### Locating the thickness of a film with (010) faces that yields a desired electron affinity for HfMoO5 (Cm)

We determine the thickness of a film with (010) faces at which HfMoO5 (Cm) attains an electron affinity of 4.7 eV to within 0.1 eV, using PBEsol in SIESTA. All structures had been relaxed with r2SCAN prior to these calculations. No setting other than 3.8, 5.7, 7.7 and 9.6 Å can be sampled.

A first calculation at 5.7 Å returns 4.5 eV.

With the result below the target and only one point available, a run at 7.7 Å tests the direction. It returns 4.7 eV. No further adjustment is required, as this result meets the tolerance.